I look for the biaxial strain in the (001) plane that gives BN (zinc blende) a maximum zone-centre phonon frequency without LO shift of 1013 cm⁻¹, within 4 cm⁻¹. Method: PBE, run in VASP. The available settings are -2, -1, 0, +1 and +2 %, and nothing in between.

The first run, at 0 %, gives 1028 cm⁻¹. Above the target. To find the direction, I add a run at +1 %. It gives 1015 cm⁻¹. This result is within the tolerance, so no further runs are needed.